Which of these 11 crystals of space group Pnma has a density of 8.13 g/cm³, within 0.40 g/cm³? The density is calculated with PBEsol in the unnamed plane-wave code, one candidate at a time. Each candidate's mean atomic mass is already available, as listed here.

| candidate | mean atomic mass (u) |
|---|---|
| BiBrO | 101.6 |
| YTa3O9 | 59.7 |
| PtGe | 133.9 |
| CoGe | 65.8 |
| RuGe | 86.8 |
| Li2O | 10.0 |
| Sc2Se3 | 65.4 |
| CoSi | 43.5 |
| RhGe | 87.8 |
| TaVIr | 141.4 |
| IrGe | 132.4 |

Among crystals of space group Pnma, a higher mean atomic mass has mostly gone with a higher density in earlier results. That is a useful guide for picking the next candidate.

First up is Li2O, with a result of 2.18 g/cm³. That is below the target. Next comes Sc2Se3, with a higher mean atomic mass of 65.4 u, and it gives 5.33 g/cm³. The last two results, joined by a straight line, suggest a mean atomic mass of about 114.6 u. Next is therefore BiBrO, at 101.6 u, the nearest remaining candidate, giving 7.87 g/cm³. That is close enough to 8.13 g/cm³, which makes this the crystal the search was after.